# Selection of crystals that contain zirconium by minimum direct gap

Which of 9 crystals that contain zirconium has a minimum direct gap of 4.36 eV, within 0.06 eV? The minimum direct gap is calculated for one candidate at a time with rSCAN in Quantum ESPRESSO. Before these calculations, the structures were relaxed with PBEsol.

Known values of mean atomic mass for the candidates are as follows.

\begin{tabular}{lr}
\hline
candidate & mean atomic mass (u) \\
\hline
ZrO2 (fluorite) & 41.1 \\
ZrS2 (P4\_2/nmc) & 51.8 \\
BaSrZr2O6 (P4/mmm) & 50.3 \\
BaCaZr2O6 (P4/mmm) & 45.6 \\
ZrTiSi2O8 (Pm) & 26.9 \\
ZrHfSi2O8 (Pm) & 37.8 \\
Sr2ZrHfO6 (Amm2) & 54.1 \\
Li8ZrO6 (R-3) & 16.2 \\
ZrO2 (P4\_2/nmc) & 41.1 \\
\hline
\end{tabular}

For crystals that contain zirconium, earlier results indicate that the minimum direct gap mostly falls as the mean atomic mass rises: a higher mean atomic mass usually means a smaller minimum direct gap. This informs the selection. Calculation begins with ZrHfSi2O8, whose minimum direct gap is 5.56 eV. Too high, so the search turns to a higher mean atomic mass, choosing BaSrZr2O6 (50.3 u), which gives 4.13 eV. From the last two results, a linear estimate gives a mean atomic mass of about 48.3 u. The closest candidate left is BaCaZr2O6 (45.6 u), which gives 4.17 eV. To raise the result, ZrO2 (fluorite), with a lower mean atomic mass of 41.1 u, is calculated next: 4.37 eV. ZrO2 (fluorite) gives 4.37 eV, meeting the target after four runs.